Locating the biaxial strain in the (001) plane at which SrF2 (fluorite) attains a target volume per atom

Calculations with PET-OMat-S (UPET) are used to find the biaxial strain in the (001) plane that brings the volume per atom of SrF2 (fluorite) to 16.619 Å³, within 0.030 Å³. Calculations are available only at the following settings: -2.4, -1.6, -0.8 and 0 %.

At 0 %, the initial calculation yields 16.818 Å³.
The current value is too high. Since stretching a crystal usually gives it more volume, the next run uses -1.6 % and gives 16.462 Å³.
A linear fit to the two most recent results places the target near -0.89 %. At -0.8 %, the nearest setting available, the result is 16.640 Å³.
This lies within the tolerance, and the search ends.

The complete run sequence, in order of execution, is given below.

\begin{tabular}{lr}
\hline
strain (\%) & volume per atom (Å³) \\
\hline
0 & 16.818 \\
-1.6 & 16.462 \\
-0.8 & 16.640 \\
\hline
\end{tabular}